The search described below seeks the strain along [11-20] under uniaxial stress at which Ru (hcp) has a uniaxial stress of -0.685 GPa, within 0.100 GPa, with every run done with SevenNet-0 in SevenNet 0.13.0. Runs are available at -1.5, -0.75, +0.75 and +1.5 % and at no other settings, which means the setting in question can only be one of these.

At +1.5 %, the first value obtained is 1.326 GPa.
It is known that more stretching needs more tensile stress. With the current value too high, this pointed the search toward -0.75 %, and the run there gave -0.510 GPa.
The result moved toward the target without reaching it, so the search goes on to -1.5 %, where the value is -0.988 GPa.
Here the search stops short of success: the target -0.685 GPa lies between the results for -1.5 % and -0.75 %, with no setting in between, and neither result is within the tolerance. The closer one is -0.75 %, at -0.510 GPa, and linear interpolation suggests about -1.02 %.